We look among 14 crystals that contain mercury for one with an effective electron mass of 0.70 mₑ, within 0.02 mₑ. Each candidate is calculated separately with PW91 in SIESTA 5.4.2. Before starting, it helps to collect what earlier calculations tell us about the band gap of each candidate:

\begin{tabular}{lr}
\hline
candidate & band gap (eV) \\
\hline
ZnBe2Cd4HgSe8 (Cm) & 0.8 \\
Cs2CaHgF6 (Fm-3m) & 3.7 \\
Cs2HgPdICl5 (I4mm) & 1.0 \\
ZnCdHg2S4 (Pm) & 0.4 \\
Cd4HgS5 (R3m) & 0.7 \\
Rb2HgF4 (I4/mmm) & 2.2 \\
ZnHgS2O8 (Pm) & 2.4 \\
Mg3Hg2SeS4 (R3m) & 0.5 \\
ZnHgSeSO8 (Pm) & 1.6 \\
Cs2HgPdI3Cl3 (Fmm2) & 0.9 \\
ZnHgSe2O8 (Pm) & 1.2 \\
Mg2HgSeS2 (Imm2) & 1.3 \\
Zn4HgS5 (R3m) & 0.9 \\
Cs2HgPdI5Cl (Fmm2) & 0.7 \\
\hline
\end{tabular}

Among crystals that contain mercury, a larger band gap has so far mostly gone with a larger effective electron mass. This guides the choice of the next candidate.

We start with ZnCdHg2S4 and obtain 0.07 mₑ.

The result is below target, so ZnHgS2O8, with a larger band gap of 2.4 eV, is next. It gives 0.43 mₑ.

As the value falls short of the target, the next candidate is chosen with a larger band gap. This is Cs2CaHgF6 (3.7 eV), which yields 0.69 mₑ.

This is the crystal that meets the target of 0.70 mₑ, so the search is complete.